## Search of crystals of four elements for a crystal of given formation energy

This brief looks among 13 crystals of four elements for one with a formation energy of −0.49 eV/atom, with a tolerance of 0.10 eV/atom. Runs use r2SCAN in GPAW 26.7.0, one candidate at a time.

Below, I list the known mean atomic mass of every candidate.

| candidate | mean atomic mass (u) |
|---|---|
| AlAgSeS (R3m) | 61 |
| KScZr2O6 (Amm2) | 36 |
| MgTiInC (P-6m2) | 50 |
| LaAl2BiO6 (P-3m1) | 50 |
| AgAu2PSe4 (I-42m) | 106 |
| Sc2Al2InN5 (C2/c) | 33 |
| LiMgPtSn (F-43m) | 86 |
| RbIn2AgBr8 (P-1) | 89 |
| Zn3Cd3Te4Se2 (Pm) | 100 |
| ZrSi3Ge3C (P3m1) | 51 |
| ZnCu2GeS4 (Ama2) | 49 |
| Al4Ni2IrRu (Pmm2) | 65 |
| CdMoSiO6 (P312) | 37 |

I rely on a trend from earlier results for crystals of four elements: those whose mean atomic mass is higher mostly have a formation energy that is higher. I start with Sc2Al2InN5, which gives −1.30 eV/atom. Below the target, so the next candidate should have a higher mean atomic mass. ZrSi3Ge3C, at 51 u, gives −0.04 eV/atom. From a straight line through the two latest results, the target lies near a mean atomic mass of 45 u. ZnCu2GeS4, with 49 u, is closest and gives −0.48 eV/atom. This crystal fits the requirement. Search complete.